# Identifying, among crystals of space group Cm, a crystal with a specified maximum zone-centre phonon frequency without LO shift

Among 13 crystals of space group Cm, a crystal is sought with a maximum zone-centre phonon frequency without LO shift of 374 cm⁻¹, within a tolerance of 40 cm⁻¹. The maximum zone-centre phonon frequency without LO shift of each candidate is calculated in turn with rVV10, using the unnamed code.

The mean nearest-neighbour distance of each candidate is known from earlier calculations and is listed below.

```
candidate    mean nearest-neighbour distance (Å)
AsP3                                       2.294
Ge7SnS8                                    2.491
Ge7SnTe8                                   2.887
W3Te5Se                                    2.684
Sb3As                                      2.780
BiSb3Te2Se4                                2.959
Sn4NClF4                                   2.197
AlB2PN2                                    1.602
NbMoS4                                     2.454
WMoTe2S2                                   2.544
Pb4NClF4                                   2.333
Al3B4N7                                    1.530
Sb4TeSe5                                   2.904
```

Earlier results for crystals of space group Cm show that those with a larger mean nearest-neighbour distance mostly have a lower maximum zone-centre phonon frequency without LO shift, and this guides the choice of candidates.

The search begins with BiSb3Te2Se4, whose maximum zone-centre phonon frequency without LO shift is calculated to be 171 cm⁻¹.

Being too low, this value points to a crystal with a smaller mean nearest-neighbour distance. W3Te5Se, with 2.684 Å, is calculated next and gives 243 cm⁻¹.

A straight line through the preceding two results meets the target at a mean nearest-neighbour distance of approximately 2.184 Å. The candidate closest to this is Sn4NClF4, with 2.197 Å, and it yields 644 cm⁻¹.

Drawing a straight line through the two most recent results, the target corresponds to a mean nearest-neighbour distance of approximately 2.525 Å. The closest remaining candidate is WMoTe2S2, at 2.544 Å, which gives 375 cm⁻¹.

Accordingly, this is the crystal that was looked for, and no further candidates need be examined.